Which of 10 crystals of space group P-1 has a formation energy of −1.69 eV/atom, within 0.02 eV/atom? Calculations in MACE with MACE-MPA-0 answer this, one candidate after another.

The following table lists the volume per atom of the candidates. Each value is taken from earlier calculations.

| candidate | volume per atom (Å³) |
|---|---|
| BaCdAs2O7 | 15.5 |
| Na4SnO4 | 15.6 |
| SrCaMg2O8 | 12.0 |
| Rb4SnO4 | 23.9 |
| HfSiSn2O8 | 10.4 |
| Li4GeO4 | 10.3 |
| K4SnO4 | 21.2 |
| MgGe2O5 | 10.5 |
| BiSbAs2O10 | 14.7 |
| Li4SnO4 | 10.9 |

Within crystals of space group P-1, crystals with a larger volume per atom mostly show a higher formation energy. This comes from earlier results. It guides which candidate we try.

The first candidate is Rb4SnO4. Its formation energy comes out at −1.59 eV/atom. The value lies above the target. So the next candidate should have a smaller volume per atom. We take K4SnO4, whose volume per atom is 21.2 Å³. The result is −1.65 eV/atom. The value is too high. We therefore choose a crystal with a smaller volume per atom. That crystal is Na4SnO4, with 15.6 Å³. It gives −1.69 eV/atom. This is within the tolerance of the target. This crystal is the one we were looking for.